**Search among crystals that contain magnesium for a given density**

Target: a density of 3.334 g/cm³ within 0.100 g/cm³. Candidates: 12 crystals that contain magnesium. Calculations: PET-MAD-S 1.6, UPET, one at a time. Each candidate, with its mean atomic mass, which is already known:

\begin{tabular}{lr}
\hline
candidate & mean atomic mass (u) \\
\hline
MgZnCd6Hg2Te10 (Pm) & 122.1 \\
MgIn2SnAs4 (Aem2) & 84.0 \\
Mg3B2S6 (Pnnm) & 26.1 \\
MgCdF4 (P4/mmm) & 35.5 \\
MgHg4Te5 (I-4m2) & 146.5 \\
Mg5Cd3Se8 (P222) & 68.2 \\
YMg2 (P6\_3/mmc) & 45.8 \\
Na2Mg2SbAs (Pmma) & 48.5 \\
MgV2O6 (C2/m) & 24.7 \\
MgGeAs2 (P3m1) & 61.7 \\
MgAgSb (half-Heusler) & 84.6 \\
MgCd3TeSe3 (P3m1) & 90.8 \\
\hline
\end{tabular}

The choice is guided by earlier results for crystals that contain magnesium, in which those with a higher mean atomic mass mostly also have a higher density.

First, Mg5Cd3Se8. Result: 4.161 g/cm³.

Too high, so a crystal with a lower mean atomic mass is next: YMg2, with mean atomic mass 45.8 u. It gives 2.897 g/cm³.

Estimate (straight line, last two results): mean atomic mass of 53.5 u. Remaining candidate closest to it: Na2Mg2SbAs, 48.5 u. Result: 3.224 g/cm³.

Too low. Next candidate, higher in mean atomic mass: MgGeAs2 (61.7 u), with 4.051 g/cm³.

After four runs, the search ends without a match. The results and the search rule place the required mean atomic mass between 48.5 u and 61.7 u, and none of the untried candidates falls in that range. The nearest value obtained is Na2Mg2SbAs's, 3.224 g/cm³.